We searched for the share of W replaced by Nb that gave W2SeS3 (single layer) a mean nearest-neighbour distance of 2.4339 Å, within 0.0030 Å. The calculations used PET-OMAD-S in UPET. The available settings were 0, 25, 50, 75 and 100 %. No others could be used.

At 0 %, the first run gave 2.4174 Å. The first run sat at the edge of the available settings, and its value came out too low. That left one side to search. 25 % came next and gave 2.4264 Å. A straight line through the last two runs reached the target at about 46 %. The nearest available setting was 50 %. It gave 2.4350 Å. That fell within the tolerance. No further run was needed.